We want the density of ZnCoNiSn (P4mm) to come to 8.93 g/cm³, within 0.02 g/cm³, by changing the biaxial strain in the (001) plane. Calculations with PBE in VASP show when it does. Only the settings -2.4, -1.2, 0, +1.2 and +2.4 % are available for runs.

We start at 0 % and get 9.02 g/cm³. The value is too high. Since stretching a crystal usually lowers its density, the next setting to try is +2.4 %, which gives 8.83 g/cm³. Draw a straight line through the last two results: it hits the target near +1.1 %. The nearest setting we can use is +1.2 %, and it gives 8.92 g/cm³. That meets the target: +1.2 % gives 8.92 g/cm³, after three runs.